The target is a volume per atom of 18.629 Å³ for CuAg5Sn2 (Pmm2), to within 0.010 Å³. Runs with PBE in the unnamed code at different values of the strain along [100] under uniaxial stress are used to locate it. The available settings for this search are -3, -1.5, 0, +1.5 and +3 %, so the answer has to be taken from these alone.

A first calculation at 0 % gives a value of 18.689 Å³.

With the value too high, the choice of the next setting follows from the fact that stretching a crystal usually gives it more volume. Accordingly, -1.5 % is tried next, and it yields 18.636 Å³. Since this matches the target of 18.629 Å³ within the tolerance, no further runs are needed.